On the strain along [001] under uniaxial stress required for a given minimum direct gap of Ta2O5 (Cmmm)

The aim was a minimum direct gap of 4.2 eV for Ta2O5 (Cmmm), to within 0.1 eV, by adjusting the strain along [001] under uniaxial stress. The calculations used HSE06@PBE in GPAW. Structural relaxation was carried out separately, with PBE, prior to these calculations. Calculations can only be run at the following settings: 0, +1.5, +3 and +4.5 %.

At 0 %, the calculation gives 4.5 eV.

With the first run at the end of the available range giving a value that is too high, all remaining settings lie on one side of it. Of these, +3 % is tried next and gives 4.2 eV. This agrees with 4.2 eV within the tolerance, so no further runs are needed.